Which of 11 crystals that contain gold has a density of 18.656 g/cm³ within 0.200 g/cm³? Candidates are calculated one after the other with EAM in LAMMPS 22 Jul 2025. For all candidates the mean atomic mass is available in advance:

```
candidate  structure  mean atomic mass (u)
CuAu7           C2/m                 180.3
CuAu2Pt3        C2/m                 173.8
Ni3Au2          R-3m                 114.0
CoAu4           I4/m                 169.4
AgAu3         I4/mmm                 174.7
AgAu4           Immm                 179.2
Au7Pd          Fm-3m                 185.7
FeAuPd6       P4/mmm                 111.4
AuPd          P4/mmm                 151.7
Fe2Ni3Au3      P-4m2                 109.8
AuPd            Imm2                 151.7
```

For crystals that contain gold, earlier results indicate that a higher mean atomic mass mostly goes with a higher density. The next candidate is chosen on this basis.

First run: Fe2Ni3Au3, with a density of 13.607 g/cm³.

Since the value is below the target, AgAu3 is chosen next for its higher mean atomic mass of 174.7 u. It yields 17.267 g/cm³.

Below target. Next is Au7Pd, with a higher mean atomic mass (185.7 u). Result: 18.475 g/cm³.

The crystal therefore matches the target, and no further candidates are needed.